Density across crystals that contain nitrogen: locating a wanted value

The task is to find which of 11 crystals that contain nitrogen has a density of 5.34 g/cm³, within 0.20 g/cm³. The density is calculated for one candidate at a time with PBE in VASP. For every candidate, the mean atomic mass is known beforehand and given below.

| candidate | mean atomic mass (u) |
|---|---|
| Y3AlN4 (P1) | 44 |
| Mg3ZrN3 (Pm-3m) | 29 |
| ZnSn2N3 (P6/mmm) | 57 |
| ZnNi3N (Pm-3m) | 51 |
| SiBN (P4/mmm) | 18 |
| CaSi3N2 (P-4m2) | 25 |
| V2AlN3 (R32) | 28 |
| Mg3ZrN3 (R-3m) | 29 |
| TlPdN (P4/mmm) | 108 |
| ZnGeN3 (I4/mcm) | 36 |
| ZnSn2N2 (I4/mmm) | 66 |

Among crystals that contain nitrogen, a higher mean atomic mass has mostly gone with a higher density in earlier results, and the search uses this to choose the next candidate.

First up is TlPdN, with a result of 8.43 g/cm³. The result is above the target. We move to a crystal with a lower mean atomic mass, ZnSn2N2 at 66 u, and obtain 6.34 g/cm³. Fitting a straight line to the last two results places the target at a mean atomic mass of about 46 u. Y3AlN4, at 44 u, is the closest of those left, and its result is 5.25 g/cm³. Since this matches 5.34 g/cm³ within the tolerance, the search ends with this crystal.